Setting pressure to reach a chosen change in volume per atom in YScAl2O6 (R32)

For YScAl2O6 (R32), the question is which pressure yields a change in volume per atom of -2.107 %, within 0.100 %. The answer is sought through PET-MAD-S 1.6 calculations performed with UPET. The runs were restricted to 1.5, 3, 4.5 and 6 GPa, and no other settings can be evaluated.

The search begins at 3 GPa, which gives -1.441 %. The first value lies above the target. To determine which way to proceed, a second calculation is made at 6 GPa, giving -2.784 %. On a linear estimate from the last two runs, about 4.5 GPa is required. The run at 4.5 GPa, closest to this, gives -2.124 %. With this result inside the tolerance, the search stops.